One candidate at a time, PBEsol calculations in VASP give the bulk modulus of 10 crystals that contain hafnium, until one reaches 202.08 GPa within 5.00 GPa.

The following table lists the volume per atom for each candidate, taken from earlier calculations.

```json
[
  {"candidate": "Hf3Ge3N8", "structure": "R-3m", "volume per atom (Å³)": 11.6},
  {"candidate": "ZrHfTiGeO8", "structure": "I-4", "volume per atom (Å³)": 10.4},
  {"candidate": "ZrHfTeO3", "structure": "Pmm2", "volume per atom (Å³)": 17.8},
  {"candidate": "Sr2HfPbO6", "structure": "Fm-3m", "volume per atom (Å³)": 14.4},
  {"candidate": "Hf3CN2", "structure": "P6_322", "volume per atom (Å³)": 11.6},
  {"candidate": "Hf3Zn", "structure": "Pmm2", "volume per atom (Å³)": 19.6},
  {"candidate": "HfO2", "structure": "P4_2/nmc", "volume per atom (Å³)": 10.8},
  {"candidate": "HfSnO4", "structure": "Cmmm", "volume per atom (Å³)": 12.3},
  {"candidate": "ZrHfN2F2", "structure": "P-4m2", "volume per atom (Å³)": 11.2},
  {"candidate": "HfTaB2", "structure": "P4/mmm", "volume per atom (Å³)": 12.7}
]
```

Among crystals that contain hafnium, a larger volume per atom mostly goes with a lower bulk modulus, according to earlier results. This guides the choice of candidates.

First calculated is Hf3Ge3N8. Its bulk modulus comes out as 216.62 GPa. Since the value is above the target, a crystal with a larger volume per atom is chosen next. This is HfSnO4, at 12.3 Å³, and it gives 204.52 GPa. The value meets the target 202.08 GPa within the tolerance, so this crystal is the result of the search.